For Hf4Te3Se2S3 (single layer) I look for the biaxial strain in its plane that brings the film height to 3.93 Å within 0.01 Å. The runs are PBE calculations done in GPAW. For this question I am restricted to runs at -2, -1, 0, +1 and +2 %.

The first run, at -1 %, gives 3.98 Å. This lies too high, but from one point I cannot tell which way the setting should move. A second run at +1 % gives 3.89 Å.

Drawing a straight line through the two latest results, I expect the target at roughly +0.1 %. The nearest setting I can use is 0 %. It gives 3.93 Å. This is within the tolerance, so I stop here.

Below, in order of execution, are all the runs covered in this entry.

```
strain (%)  height (Å)
-1                3.98
1                 3.89
0                 3.93
```